A search of crystals of four elements for a given effective hole mass

Which of the 14 crystals of four elements has an effective hole mass of 1.6 mₑ? A result within 0.1 mₑ is accepted, and the effective hole mass is obtained for each candidate separately from r2SCAN calculations in the unnamed plane-wave code. Before the values were computed, the structures were relaxed with PBEsol.

Earlier calculations provide the band gap for every candidate, as given in the following table.

\begin{tabular}{lr}
\hline
candidate & band gap (eV) \\
\hline
Al2InAsP2 (P3m1) & 1.7 \\
Cs2Pt3Se2S2 (Fmm2) & 1.7 \\
Sc2GaIn2N5 (R3m) & 1.5 \\
SrCaZr2O6 (I-42m) & 4.4 \\
Sc3AlInN5 (Cm) & 1.6 \\
AlGa5As3P3 (Cm) & 1.5 \\
Sr2MnGeO6 (P-3m1) & 2.4 \\
Al4Ga4As5P3 (Pm) & 1.5 \\
NaLiAg2Cl4 (Pmm2) & 2.6 \\
Mg3ZnSi4N8 (P1) & 4.3 \\
RbZr2FeO6 (Amm2) & 1.4 \\
Ga3In2AsN4 (P1) & 0.6 \\
SiSn2CO8 (P3m1) & 1.9 \\
MgTaNbO6 (P-42\_1m) & 2.9 \\
\hline
\end{tabular}

Among crystals of four elements, a larger band gap has mostly been found to go with a larger effective hole mass. The choice of candidates is guided accordingly. Cs2Pt3Se2S2 is calculated first. The result is 1.0 mₑ. The value lies below the target. A candidate with a larger band gap is therefore needed, and Sr2MnGeO6, with 2.4 eV, is calculated, giving 1.6 mₑ. Since the target of 1.6 mₑ is met within the tolerance, this crystal is taken as the answer.